## Progress on finding the pressure that gives SiGe8C7 (P3m1) the wanted lattice parameter c

Our aim was to locate the pressure at which SiGe8C7 (P3m1) has a lattice parameter c of 28.39 Å, allowing a deviation of 0.02 Å, and we did this through a series of LDA calculations in CP2K. The calculations could only be carried out at 0, 0.5, 1, 1.5 and 2 GPa, so the answer has to be read from these settings.

A first run at 2 GPa yielded 28.18 Å. Since pressure usually shortens the lattice parameters, and the value found so far was too low, the search shifted to 1 GPa, where the result was 28.32 Å. A linear estimate from the latest two points places the target at roughly 0.50 GPa, and the run at the nearest setting, 0.5 GPa, returned 28.40 Å. That is close enough to the target of 28.39 Å, and no further runs were needed.